The shear strain between [100] and [001] at which AlGaIn2N4 (I-4) reaches a set minimum direct gap

The task is to find the shear strain between [100] and [001] at which the minimum direct gap of AlGaIn2N4 (I-4) reaches 0.780 eV, within 0.007 eV. Calculations with PBEsol in Quantum ESPRESSO 7.5 answer this. Calculations are available only at 0, +1.5, +3 and +4.5 %.

The search starts at 0 %. The result is 0.920 eV. A value that is too high came from the first run. That run used a setting at the end of the range. The remaining candidates all lie on one side. +3 % comes next. The result is 0.842 eV. The straight line through the last two points gives +5.4 %. The nearest possible setting is +4.5 %. There the value is 0.784 eV. The result matches the target of 0.780 eV within the tolerance. No further run is needed.